In this exercise we ask at which share of Cu replaced by Ag the lattice parameter c of CdCu2 (P6_3/mmc) reaches 8.04 Å, within 0.02 Å. We answer it with PBE calculations in VASP 6.6.1. For this exercise, a calculation can be done at 0, 12.5, 50, 87.5 and 100 %, but not in between or beyond these values.

Our first try is at 87.5 %, and it comes out at 8.51 Å. We are above the target and need a second point to find the direction. At 100 %, the result is 8.71 Å. Using a linear estimate through the last two points gives about 58 %. The nearest setting is 50 %, and there the value is 8.24 Å.

A linear estimate from the last two runs puts the target at roughly 29 %. The nearest setting we can use is 12.5 %, which gives 8.11 Å. The direction was right, so we continue further, to 0 %. The result is 8.05 Å. This meets the target of 8.04 Å within the tolerance, which took five runs in all.